Take 9 crystals of three elements. We look for an effective electron mass of 0.15 mₑ, with a tolerance of 0.02 mₑ. We calculate one crystal after another with rSCAN in GPAW. The table below lists the minimum direct gap for each candidate. These values come from earlier calculations.

\begin{tabular}{lrr}
\hline
candidate & structure & minimum direct gap (eV) \\
\hline
YAlN2 & P3m1 & 3.0 \\
YAlP2 & P3m1 & 1.9 \\
GaAuS2 & I-42d & 0.3 \\
GaB5As6 & Pmm2 & 0.7 \\
YAlAs2 & P3m1 & 1.7 \\
MgZn2O3 & P3m1 & 1.8 \\
SrSiO3 & cubic perovskite & 4.3 \\
Al2CS & P3m1 & 2.8 \\
LaTaO4 & P-4m2 & 3.1 \\
\hline
\end{tabular}

Earlier results for crystals of three elements show a trend. Those with a larger minimum direct gap mostly have a larger effective electron mass. We use this to guide the choice.

The first candidate is Al2CS. Its effective electron mass comes out at 0.39 mₑ. The value is above the target. Next comes a crystal with a smaller minimum direct gap: YAlAs2, at 1.7 eV. Its result is 0.14 mₑ. This meets 0.15 mₑ within the tolerance. So the search has found its crystal.